The question is which of 11 crystals of three elements has a volume per atom of 17.809 Å³, within 0.800 Å³. I calculate the volume per atom with PET-OMat-S in UPET, one candidate at a time.

The mean atomic mass is known for all candidates, as listed below.

| candidate | mean atomic mass (u) |
|---|---|
| ZrFeH2 (Cmmm) | 37.3 |
| Mn2ZnCd (P4/mmm) | 71.9 |
| InSnBi (I4mm) | 147.5 |
| Ni4Si3Ge (Pm) | 49.0 |
| NaCu4S4 (P-3m1) | 45.0 |
| CuAg11Sn4 (Amm2) | 107.8 |
| KPbBi (Imma) | 151.8 |
| MnNi2Ge (Heusler) | 61.2 |
| ZrPdGe2 (Pmc2_1) | 85.7 |
| Ti4CN3 (R-3m) | 30.7 |
| B5As3N2 (Imm2) | 30.7 |

Earlier results for crystals of three elements show that those with a higher mean atomic mass mostly have a larger volume per atom, and I use that to guide the choice.

My first calculation is for ZrFeH2 and gives 8.970 Å³. That is too low, so I take a crystal with a higher mean atomic mass next: Mn2ZnCd, whose mean atomic mass is 71.9 u. It gives 15.499 Å³. Going by a straight line through the last two results, the target lies near a mean atomic mass of 84.1 u. The closest remaining candidate is ZrPdGe2, at 85.7 u, which gives 18.084 Å³. So the answer is ZrPdGe2, with 18.084 Å³.